Our goal is a crystal with a longitudinal speed of sound of 5.613 km/s, within 0.090 km/s, chosen from 9 crystals of four elements. The calculations use PET-OMat-S in UPET 0.3.1, and we run them for one candidate at a time.

Earlier calculations give us the mean nearest-neighbour distance of every candidate. These values are collected in the following table.

| candidate | structure | mean nearest-neighbour distance (Å) |
|---|---|---|
| ScTiBi2O6 | R3 | 2.09 |
| In4SbAsP2 | P-4m2 | 2.65 |
| Ti3TaNb4Ru8 | P4mm | 2.69 |
| ZnSn5Se5S | Pm | 2.66 |
| TiVMnCu | P4mm | 2.53 |
| Ba2LuNbO6 | Fm-3m | 2.24 |
| HfTiSiGe | Pm | 2.58 |
| GaIn3Sb2As2 | Pmm2 | 2.69 |
| Zr2Nb2CrC5 | R-3m | 2.24 |

Among crystals of four elements, a larger mean nearest-neighbour distance mostly goes together with a lower longitudinal speed of sound, as earlier results show. This gives us a useful hint for choosing the next candidate.

The first candidate is Zr2Nb2CrC5. Its longitudinal speed of sound comes out as 8.173 km/s.

The result is above the target. Moving to a larger mean nearest-neighbour distance leads to HfTiSiGe, whose mean nearest-neighbour distance is 2.58 Å. The calculation gives 5.416 km/s.

The last two results define a straight line, and that line meets the target at a mean nearest-neighbour distance of about 2.56 Å. Of the remaining candidates, TiVMnCu, with 2.53 Å, is the best match. It gives 5.632 km/s.

Because this result is within the tolerance, this crystal is the one we were looking for.